The question was at which biaxial strain in the (0001) plane the isotopically pure lattice thermal conductivity at 300 K of ScAlN2 (R-3m) reaches 36 W/(m K), within 1 W/(m K). It was answered by calculations with PET-OMAD-S+D3(BJ) in UPET 0.3.1. Calculations are restricted to the settings -1.6, -0.8, 0, +0.8 and +1.6 %, and no others can be run.

A value of 23 W/(m K) was obtained from the first run, at +1.6 %. Since the first run already used an extreme setting and its value came out too low, the search could only continue in one direction. The next run was made at +0.8 %, which gave 26 W/(m K). The last two runs, joined by a straight line, reach the target at about -1.87 %. The run at -1.6 %, the nearest available setting, gave 36 W/(m K). With this result the target of 36 W/(m K) is reached within the tolerance, and the search was ended after three runs.